Of 11 point defects in crystals that contain yttrium, one is sought whose defect formation energy comes to 1.597 eV, within 0.300 eV. Each candidate is calculated in turn with PBEsol in Quantum ESPRESSO 7.5.

The maximum shift of a host atom of each candidate is known from earlier calculations and is listed below.

| candidate | crystal structure | defect | max. shift of a host atom (Å) |
|---|---|---|---|
| YAl2N3 | Cmc2_1 | N vacancy (5-fold site), cell of 35 atoms | 0.18 |
| YNbO4 | P2/c | O vacancy (3-fold site), cell of 23 atoms | 0.21 |
| YScSi2O7 | C2 | Si vacancy, cell of 32 atoms | 0.91 |
| LaYAl2O6 | R32 | O vacancy (6-fold site), cell of 39 atoms | 0.26 |
| Y2O3 | P-3m1 | O vacancy (6-fold site), cell of 29 atoms | 0.06 |
| YSc2AlO6 | Cm | Al-on-Sc antisite (site 2 of 2), cell of 30 atoms | 0.51 |
| Y3Sc2GaN6 | P3m1 | Sc-on-Y antisite (site 3 of 3), cell of 36 atoms | 0.08 |
| YVO4 | I4_1/amd | V-on-Y antisite, cell of 36 atoms | 0.47 |
| YScAl2In2N6 | P3m1 | Al vacancy (site 2 of 2), cell of 35 atoms | 0.20 |
| LaYNb2O8 | C2 | La-on-Nb antisite (site 2 of 2), cell of 24 atoms | 0.57 |
| Y3Pd4 | R-3 | Pd vacancy (site 2 of 3), cell of 27 atoms | 0.06 |

The search is guided by a trend seen in earlier results for point defects in crystals that contain yttrium: where the maximum shift of a host atom is larger, the defect formation energy is mostly higher as well.

First comes the La-on-Nb antisite in LaYNb2O8. Its defect formation energy is 4.252 eV.

The result is too high. A crystal with a smaller maximum shift of a host atom follows, the V-on-Y antisite in YVO4 at 0.47 Å, and gives 6.109 eV.

This goes against the rule of thumb: the value for the V-on-Y antisite in YVO4 lies further from the target. Other factors besides the maximum shift of a host atom play a part. To lower the result, a crystal with a smaller maximum shift of a host atom is taken: the N vacancy in YAl2N3 (0.18 Å). Its result is 4.776 eV.

Too high, so the search moves to a smaller maximum shift of a host atom. The choice is the Pd vacancy in Y3Pd4, with 0.06 Å, which gives 1.688 eV.

This is the crystal that was looked for, and the search stops here.